Goal: the share of Si replaced by Sn at which the band gap of Si3Ge3N8 (P-6) reaches 2.047 eV, within 0.100 eV. Calculations with PBEsol in GPAW 26.7.0 answer this. Runs are possible only at 0, 33.3, 66.7 and 100 %.

Run 1 at 0 % gives 3.078 eV. Since the first run, at an extreme setting, came out too high, settings on only one side are left. Next: 66.7 %, giving 1.363 eV. A straight line through the last two results meets the target at about 40 %, so we run at the nearest available setting, 33.3 %, and get 2.116 eV. This is close enough to the target, and the search ends after three runs.